For CoNiPt2Si4 (Pm), the question is which biaxial strain in the (010) plane gives a volume per atom of 12.935 Å³, to within 0.010 Å³. It is answered with PBEsol calculations in VASP. Runs can be performed only at -3, -2, -1 and 0 %.

The search starts at -2 %, which gives 13.048 Å³. So far the value is too high. It is known that stretching a crystal usually gives it more volume. Accordingly, -3 % is tried next and gives 12.942 Å³. The result is close enough to the target, and no further runs are needed.